## Pressure needed for a given density in Cs2SnCl6 (Fm-3m)

At what pressure is the density of Cs2SnCl6 (Fm-3m) equal to 3.635 g/cm³, within 0.030 g/cm³? PBEsol calculations in the unnamed plane-wave code give the answer. Runs are possible only at the following settings: 0, 0.5, 1 and 2 GPa.

At 0 GPa the result is 3.568 g/cm³. 0.5 GPa comes next, because pressure raises the density and the value so far is too low. It gives 3.714 g/cm³. Neither neighbour is within the tolerance: 0 GPa and 0.5 GPa bracket 3.635 g/cm³ but both miss. Closest: 0 GPa, at 3.568 g/cm³. A straight line between the two gives roughly 0.23 GPa.